Here's a search for the biaxial strain in the (001) plane at which Al2AsP (P-4m2) has a volume per atom of 21.6 Å³ (tolerance 0.1 Å³). All runs are optB86b-vdW, done in VASP. We can only run at -2.4, -1.2, 0, +1.2 and +2.4 %, which means the closest match among those is the best we can report.

At −2.4 %, the first calculation comes out at 21.4 Å³. The current value is too low, and stretching a crystal usually gives it more volume. That makes −1.2 % the sensible next step. It gave 21.6 Å³. This one is inside the tolerance, which ends the search.